Search over pressure for Si3Ge3N8 (P-6): the band gap should come to 3.640 eV within 0.040 eV. Calculations: PBE, VASP 6.6.1. Only the settings 0, 5, 10, 15 and 20 GPa are open for runs.

The first run, at 5 GPa, gives 3.251 eV. Too low. One run does not show which way to go, so a second run is made at 10 GPa: 3.469 eV.

Drawing a straight line through the last two results gives about 13.9 GPa. 15 GPa is the nearest setting and yields 3.653 eV. This is within the tolerance, so the search ends.